We ask at which share of Zn replaced by Mg the lattice parameter c of Zn5HgSe2S4 (Cm) reaches 6.420 Å, within 0.010 Å. PET-OMAD-S calculations in UPET answer this. Calculations are available only at 0, 20, 60, 80 and 100 %.

The first run, at 80 %, gives 6.568 Å. The value lies above the target. A second run, at 20 %, gives 6.490 Å and shows the direction. This moves toward the target but falls short. At 0 %, further on, the result is 6.415 Å. The target is reached within the tolerance. In total, three runs were made.